Searching crystals of space group P-3m1 for a given shear modulus

I look among 11 crystals of space group P-3m1 for one with a shear modulus of 25.43 GPa, within 0.50 GPa. Each candidate is calculated separately with LDA in CP2K.

Before starting, I list the volume per atom of the candidates, which earlier calculations have already provided.

```
candidate  volume per atom (Å³)
CdH2O2                      9.3
Al2Ge2S5                   18.0
Al2SeS                     22.4
Ga2SeS                     22.2
ZnPb2Te2S                  26.1
CaH2O2                     10.0
Sc2AlN3                     9.9
In2S3                      21.7
SnPb2Te2S                  28.9
In2SeS                     26.8
Al2Cd2Se5                  23.6
```

I choose the candidates using a trend from earlier results: among crystals of space group P-3m1, the shear modulus is mostly lower where the volume per atom is larger.

I start with In2S3. The calculation gives 21.50 GPa.

This is too low, so I take a crystal with a smaller volume per atom next: Al2Ge2S5, whose volume per atom is 18.0 Å³. It gives 22.08 GPa.

Since the value is too low, I move to CaH2O2, whose volume per atom is smaller at 10.0 Å³. The result is 25.56 GPa.

With this result I have found the crystal I was looking for.